The target was a density of states near the Fermi level of 0.680 states/eV per atom for RbAlCuN2 (P-4m2), within 0.001 states/eV per atom, reached by varying the biaxial strain in the (001) plane. The calculations used LDA in VASP. Structure relaxation had been done earlier with PBEsol. Runs were possible only at 0, +0.5, +1 and +1.5 %.

The search started at 0 %, which gave 0.682 states/eV per atom. An initial value above the target, obtained at the limit of the range, left settings on only one side to try. Next was +1 %: 0.656 states/eV per atom. The runs at 0 % and +1 % fell on either side of the target. A run at +0.5 %, between the two, gave 0.680 states/eV per atom. This was close enough to 0.680 states/eV per atom to end the search. In total it took three runs.